This search looks among 9 crystals that contain gallium for one whose effective hole mass is 0.12 mₑ within 0.03 mₑ, calculating candidates one by one with WC in SIESTA. The crystal structures used here had been relaxed beforehand with a different method, PBEsol. The candidates and their band gaps, known from earlier calculations, are listed below.

| candidate | structure | band gap (eV) |
|---|---|---|
| GaIn4P5 | R3m | 0.547 |
| Ga5SbAs2P2 | Imm2 | 0.458 |
| AlGa4AsP4 | R3m | 1.278 |
| Al2Ga3Sb3As2 | Imm2 | 0.327 |
| Y2GaN3 | P3m1 | 0.979 |
| GaIn3P4 | P-43m | 0.919 |
| Sc3Ga2N5 | C2/m | 1.057 |
| Sc3AlGa2N6 | Cm | 2.727 |
| Al4GaAs2P3 | R3m | 0.996 |

The choice of candidates was guided by earlier results for crystals that contain gallium, in which a larger band gap mostly came with a larger effective hole mass.

The first candidate is GaIn3P4, whose effective hole mass comes out as 0.16 mₑ.

This is too high, so a crystal with a smaller band gap comes next: Ga5SbAs2P2, whose band gap is 0.458 eV. It gives 0.10 mₑ.

That places it within the tolerance, and the search concludes after two runs.